To find the biaxial strain in the (100) plane at which LaClO (P4/nmm) attains an effective electron mass of 0.96 mₑ, within 0.01 mₑ, we performed a series of PBE calculations with VASP 6.6.1. Since runs are possible only at 0, +1.5, +3 and +4.5 %, the answer is restricted to these values.

An initial calculation at +4.5 % yields 1.13 mₑ. With the first run at the edge of the range giving too high a value, the search could continue in one direction only, and the run at +1.5 % then gave 0.95 mₑ. This value lies within the tolerance, so the search was complete after two runs.